The task is to set the biaxial strain in the (100) plane so that the band gap of MnCdS2 (Cm) is 1.061 eV, give or take 0.006 eV. We use LDA calculations in SIESTA 5.4.2. The structures used here come from an earlier relaxation with PBEsol. Only the following settings are possible for the runs: -1, -0.5, 0, +0.5 and +1 %.

We start at 0 %. The result is 1.091 eV. The result is too high. One run is not enough to show the direction. So we also run at +1 %, which gives 1.143 eV.

A linear estimate from the last two runs gives about -0.58 %. The closest setting we have is -0.5 %. The run there gives 1.062 eV. This is within the tolerance, and the search is finished.

Table of all runs, in the order they were carried out:

\begin{tabular}{lr}
\hline
strain (\%) & band gap (eV) \\
\hline
0 & 1.091 \\
1 & 1.143 \\
-0.5 & 1.062 \\
\hline
\end{tabular}